# Which biaxial strain in the (100) plane gives the wanted minimum direct gap for ZnBeTeSe (Pmm2)

I looked for the biaxial strain in the (100) plane at which ZnBeTeSe (Pmm2) has a minimum direct gap of 1.16 eV, within 0.02 eV. The runs used PBE+D3(BJ) in the unnamed plane-wave code. Keep in mind that the settings are limited to 0, +1.2, +2.4 and +3.6 %.

The starting point was 0 %, which gave 1.45 eV. The first run used a setting at one end of the range, and its value was too high. So only settings on one side are left. Next I tried +2.4 %. It gives 1.20 eV.

The step helped but fell short. So I went further, to +3.6 %. That gave 1.09 eV. Neither +2.4 % nor +3.6 % is within the tolerance, though 1.16 eV lies between their results. They are neighbours, so nothing is left to try. The nearer one is +2.4 %, at 1.20 eV. A linear estimate gives about +2.8 %.